This part of the data set records a search for the share of Zr replaced by Hf that brings the volume per atom of ZrO2 (Pca2_1) to 11.49 Å³, to within 0.03 Å³, using calculations with MACE-MPA-0+D3(BJ) in MACE. Calculations in this data set can be run only at 0, 25, 50, 75 and 100 %, and no intermediate settings are available.

The initial run is made at 50 % and gives 11.35 Å³.
Being too low, this first value calls for a second run to find the direction. At 100 % the result is 11.06 Å³.
A straight line through the last two runs reaches the target at about 26 %. The nearest available setting is 25 %, and the run there gives 11.49 Å³.
As this lies within the tolerance of the target, the search ended at this point.